The aim is to determine the share of Cs replaced by Rb at which the density of Cs2PtCl6 (Fm-3m) reaches 3.910 g/cm³ to within 0.009 g/cm³. The question is addressed through calculations with r2SCAN in the unnamed code. Runs were possible at 0, 25, 50, 75 and 100 % only, and the discussion below is confined to these settings.

The first calculation, at 100 %, gives 3.858 g/cm³. The value obtained at the extreme setting used first is too low. This leaves only the settings on one side to be examined, beginning with 50 %, for which the calculation gives 3.950 g/cm³. From the last two runs, a linear estimate gives about 72 %. Of the available settings, 75 % lies closest, and it yields 3.909 g/cm³. As this value is within the tolerance of the target, the search is concluded, having required three runs in total.